Which share of S replaced by Se brings the formation energy of ZrHf3S8 (single layer) to −1.585 eV/atom, within 0.010 eV/atom? Calculations with r2SCAN in VASP 6.6.1 can answer this. Runs are possible at 0, 12.5, 62.5, 75 and 100 % and at no other settings.

At 62.5 %, the calculation gives −1.647 eV/atom. The value is below the target. Since one point does not indicate the direction, I tried 0 % next, which gave −1.810 eV/atom.

A straight line through the last two runs reaches the target at about 86 %. The nearest available setting is 75 %, which gave −1.617 eV/atom. The direction was correct but the step too short, so I went on to 100 %, which gave −1.551 eV/atom. The search ends without a suitable setting. The target of −1.585 eV/atom lies between the results for 75 % and 100 %, which are neighbouring settings, but neither result falls within the tolerance. The closer of the two is 75 %, with −1.617 eV/atom. A linear interpolation between the two results reaches the target at roughly 87 %.

Below is a summary of every run mentioned above, listed in the order in which it was made.

\begin{tabular}{lr}
\hline
share replaced (\%) & formation energy (eV/atom) \\
\hline
62.5 & -1.647 \\
0 & -1.810 \\
75 & -1.617 \\
100 & -1.551 \\
\hline
\end{tabular}